For CdTe (wurtzite), the strain along [0001] under uniaxial stress yielding a band gap of 1.325 eV to within 0.005 eV is sought. sX-LDA calculations with VASP 6.6.1 are used for this purpose. The accessible settings were limited to -1, -0.5, 0, +0.5 and +1 %, and no intermediate values were considered.

A value of 1.361 eV results from the initial calculation at 0 %.
Being too high, this value is followed by a second run at +1 %, which is needed to determine the direction of change and gives 1.313 eV.
As the target falls between the values obtained at 0 % and +1 %, the setting +0.5 % is examined, giving 1.338 eV.
No setting meets the tolerance. The neighbouring settings +0.5 % and +1 % give results either side of the target of 1.325 eV, but neither lies close enough. The nearer is +1 %, with 1.313 eV, and a straight line between the two results reaches 1.325 eV at about +0.76 %.